### A target minimum direct gap among crystals of space group Cm

Target: a minimum direct gap of 0.390 eV, with a tolerance of 0.060 eV, from a pool of 10 crystals of space group Cm. We calculate candidates one by one with r2SCAN+rVV10 in VASP. The table shows the mean nearest-neighbour distance of every candidate, taken from earlier calculations.

<table>
<tr><th>candidate</th><th>mean nearest-neighbour distance (Å)</th></tr>
<tr><td>AlB2SbN2</td><td>1.6564</td></tr>
<tr><td>Sb4Te2Se3S</td><td>2.8470</td></tr>
<tr><td>AlB2PN2</td><td>1.5915</td></tr>
<tr><td>Mg4Te3S</td><td>2.6199</td></tr>
<tr><td>In2SeS</td><td>2.5656</td></tr>
<tr><td>GeBiSbTe4</td><td>2.9775</td></tr>
<tr><td>SiGe</td><td>2.3819</td></tr>
<tr><td>AlB2AsN2</td><td>1.6060</td></tr>
<tr><td>Sn3Sb6Te11Se</td><td>3.0203</td></tr>
<tr><td>Sc6Sn3Te11Se</td><td>2.9118</td></tr>
</table>

Among crystals of space group Cm, a larger mean nearest-neighbour distance has mostly gone with a smaller minimum direct gap in earlier results. That guides which candidate we try.

For SiGe, the first candidate, the minimum direct gap is 0.690 eV. Above the target, so a larger mean nearest-neighbour distance is next: Mg4Te3S with 2.6199 Å. Result: 2.415 eV. Mg4Te3S went the wrong way despite its mean nearest-neighbour distance. So mean nearest-neighbour distance alone does not decide it, and the search goes on. Since that is too high, we choose GeBiSbTe4, with a larger mean nearest-neighbour distance of 2.9775 Å, and obtain 0.393 eV. The search stops with this crystal, since it is the one we were looking for.